Finding the biaxial strain in the plane normal to [001] at which BeTe (zinc blende) reaches a target shortest interatomic distance

We look for the biaxial strain in the plane normal to [001] that brings the shortest interatomic distance of BeTe (zinc blende) to 2.436 Å (tolerance 0.002 Å), using PBE in the unnamed plane-wave code. Runs are possible only at -3, -2, -1.5, -1, -0.5, 0, +0.5, +1, +1.5, +2 and +3 %.

A run at 0 % opens the search with 2.452 Å. With the value too high, the search turns to -0.5 %, because stretching a crystal usually moves its atoms apart. The run gives 2.447 Å.

The linear estimate from the last two runs is about -1.60 %. We run at -1.5 %, the closest available setting, and get 2.437 Å. The result is close enough to the target of 2.436 Å. The search stops here.

In order of execution, the runs are as follows.

| strain (%) | shortest distance (Å) |
|---|---|
| 0 | 2.452 |
| -0.5 | 2.447 |
| -1.5 | 2.437 |